For MnGa2O4 (spinel), the strain along [110] under uniaxial stress is sought at which the transverse strain equals 0.5 % to within 0.1 %. The runs were made in VASP with PBEsol. Calculations can be carried out only at the following settings: -3, -1.5, +1.5 and +3 %.

A first run was made at -3 %, giving 1.0 %. The value obtained so far is too high. Since a crystal that is stretched in one direction usually shrinks across it, the next run is made with +1.5 %, which gives -0.5 %. A linear estimate from the last two runs places the target near -1.5 %. The closest available setting is -1.5 %, where 0.5 % was obtained. The result lies within the tolerance of the target, and no further runs are made. In total, three runs were required.